**Finding the biaxial strain in the (0001) plane at which In6As5N (P31m) reached a chosen volume per atom**

The task was to find the biaxial strain in the (0001) plane that brought the volume per atom of In6As5N (P31m) to 25.334 Å³, within 0.070 Å³. Each run was a GFN1-xTB calculation done in tblite. We could only run calculations at -2.4, -1.2, 0, +1.2 and +2.4 %, so we limited the search to these settings.

We started at +1.2 % and got 25.889 Å³. At this point the value was too high. We knew that stretching a crystal usually gives it more volume, so we chose 0 % as the next setting, on the side that this pointed to. It gave 25.523 Å³. We had moved the right way but not far enough. The next run, further on at −1.2 %, gave 25.153 Å³. Neither −1.2 % nor 0 % gave a result within the tolerance, although the target of 25.334 Å³ fell between them, and no setting lay between these two. The best we could do was −1.2 %, at 25.153 Å³. Drawing a straight line between the two results, we estimated that the target would be reached at about −0.6 %.